This search looked for the biaxial strain in the (0001) plane that brought the electronic permittivity of NaBiS2 (R-3m) to 8.72, with a tolerance of 0.01, using PBEsol in VASP 6.6.1. The workflow allowed runs at -1.6, -0.8, 0, +0.8 and +1.6 % and at no other settings.

Starting at 0 %, the calculated value was 8.64. The value was below the target. Since one run gave no direction, a second run followed at −1.6 %, giving 8.57. Following a straight line through the last two points, the target was expected at about +1.83 %. The next run, at +1.6 %, gave 8.74. The target lay between the results at 0 % and +1.6 %, so the next run was made at +0.8 %, between the two. It gave 8.69. The search ended without a setting that met the tolerance. The target of 8.72 lay between the results for the neighbouring settings +0.8 % and +1.6 %, but neither was close enough. The closer of the two was +1.6 %, with 8.74. A straight line between the two results reached the target at about +1.28 %.

All runs were recorded in the following table in the sequence in which they were made.

| strain (%) | electronic relative permittivity |
|---|---|
| 0 | 8.64 |
| −1.6 | 8.57 |
| 1.6 | 8.74 |
| 0.8 | 8.69 |